Which of 10 crystals that contain silicon has an elastic constant C13 of 144.8 GPa, within 5.0 GPa? Candidates are calculated one at a time with HISS using the unnamed code.

The following values of the volume per atom were calculated earlier. There is one per candidate.

```
candidate   structure  volume per atom (Å³)
Ti2SiGeO8       I-4m2                 9.834
Ca6SiGeO2      P4/mmm                20.779
ZrTa2SiC4        P3m1                13.453
Zn2SiSnO6          R3                 9.598
HfZn2SiO6          R3                 9.835
MgAg2SiSe4      I-42m                25.131
BaMgSi3         I-4m2                22.150
SiGeSn2O8       I-4m2                10.711
HfTa2SiC4        P3m1                13.357
MgCu2SiSe4      I-42m                22.035
```

For crystals that contain silicon, earlier data link volume per atom and elastic constant C13 in opposite directions. A larger volume per atom mostly comes with a lower elastic constant C13. The search follows this link.

First, Ti2SiGeO8 is calculated. It gives 198.4 GPa.

This lies above the target. Next is ZrTa2SiC4, whose volume per atom is larger, at 13.453 Å³. Its result is 143.8 GPa.

The result is within the tolerance of the target. This crystal is the answer, found after two runs.